# Which biaxial strain in the (001) plane gives Al4SbAs3 (P-43m) the required mean nearest-neighbour distance

MACE-MPA-0+D3(BJ) calculations in MACE 0.3.16 locate the biaxial strain in the (001) plane that gives Al4SbAs3 (P-43m) a mean nearest-neighbour distance of 2.489 Å, within 0.001 Å. The available runs cover -0.75, 0, +0.75 and +1.5 % and no settings in between.

The search begins at 0 %, which gives 2.482 Å. The current result is too low, and stretching a crystal usually moves its atoms apart. The search therefore tries +0.75 % next and obtains 2.486 Å. The linear estimate from the last two runs puts the target near +1.31 %. We run the closest setting, +1.5 %, and get 2.490 Å. This lies within the tolerance around the target of 2.489 Å, so the search stops after three runs.